## The elastic constant C33 of crystals of space group R-3m that contain aluminium and the search for a target value

Which of 14 crystals of space group R-3m that contain aluminium has an elastic constant C33 of 231.27 GPa, within 10.00 GPa? To answer this, the elastic constant C33 was calculated one candidate at a time using PET-OMat-S in UPET 0.3.1.

Earlier calculations provide the volume per atom of all the candidates, and these values are collected in the following table.

```
candidate,volume per atom (Å³)
TaAlW2Mo4,16.021
Al2Ni3Cu3,11.802
Al2Cu3Ru3,13.119
MnAl2Pt4Ru,15.012
ZnAl4,16.218
AlCo3SnS2,14.672
Sc7AlN8,11.147
TiNb3Al4Ru8,14.692
Y2AlAg5,20.410
La2AlAg5,22.772
AlNi,12.556
Sc2AlAg5,18.349
MgAl4,17.566
TiNbAl2,17.190
```

Earlier results for crystals of space group R-3m that contain aluminium show that those with a larger volume per atom mostly have a lower elastic constant C33, and this trend was used to guide the choice of candidates.

The search begins with ZnAl4, for which the calculation gives 102.99 GPa. Because the last result is too low, AlNi was taken next, as its volume per atom of 12.556 Å³ is smaller, and the calculation gives 314.64 GPa. According to a straight line through the last two results, a volume per atom of about 13.998 Å³ should meet the target. The closest of the remaining crystals is AlCo3SnS2, with 14.672 Å³, which gives 228.72 GPa. As this falls within the allowed deviation from 231.27 GPa, this crystal is the one that was sought, and the search stopped here.